For AlN (wurtzite), find the share of N replaced by As that gives a lattice parameter a of 4.0107 Å, to within 0.0400 Å. You compute each setting with SG4 in VASP. For this task, you pick your runs from 0, 16.7, 50, 83.3 and 100 % and from nothing else.

The search begins at 0 %, which gives 3.1070 Å. Since the first run sits at an end of the available range and falls short of the target, the search continues on the one side that is left. The next run uses 50 % and gives 3.5308 Å. That step helps but falls short, so you go on to 83.3 %, which yields 3.8357 Å. The direction is right and the step too small. A run at 100 %, further on, gives 3.9983 Å. The value is within the tolerance, and the search ends after four runs.